Search among 10 crystals that contain niobium for a longitudinal speed of sound of 6.77 km/s within 0.07 km/s, calculating one candidate at a time with PET-OMat-S in UPET. From earlier calculations, the candidates have the following mean nearest-neighbour distances.

| candidate | mean nearest-neighbour distance (Å) |
|---|---|
| Ta3Nb2WC6 (P-62m) | 2.2494 |
| NbW4 (Fmmm) | 2.7512 |
| NbRuN (P4/nmm) | 2.1149 |
| HfTiNb2Ge8 (C222) | 2.6631 |
| Zr2NbCN2 (I4mm) | 2.2476 |
| Nb2CrWN2 (P4mm) | 2.1309 |
| Hf3NbC4 (R-3m) | 2.2971 |
| K2NbBiO6 (P4/mmm) | 2.2169 |
| Nb2Co9W (R3m) | 2.4912 |
| Nb3Co6CuW3 (Cm) | 2.5023 |

The choice is guided by earlier results for crystals that contain niobium: where the mean nearest-neighbour distance is larger, the longitudinal speed of sound is mostly lower.

Start with NbW4. Its longitudinal speed of sound is 5.02 km/s.

The value lies below the target, and a candidate with a smaller mean nearest-neighbour distance is taken: Hf3NbC4 (2.2971 Å), which gives 6.43 km/s.

The last two results, joined by a straight line, reach the target at a mean nearest-neighbour distance of approximately 2.1876 Å. The next candidate is therefore K2NbBiO6 (2.2169 Å), giving 6.41 km/s.

Against the rule of thumb, K2NbBiO6 lies further from the target. Mean nearest-neighbour distance is not the whole story. Continuing. I need a higher value, so I go to a crystal with a smaller mean nearest-neighbour distance. For NbRuN, with 2.1149 Å, I get 7.09 km/s.

Linear estimate from the last two results: mean nearest-neighbour distance about 2.1629 Å. Closest remaining is Nb2CrWN2, at 2.1309 Å, giving 6.76 km/s.

This is the crystal sought, found after five runs.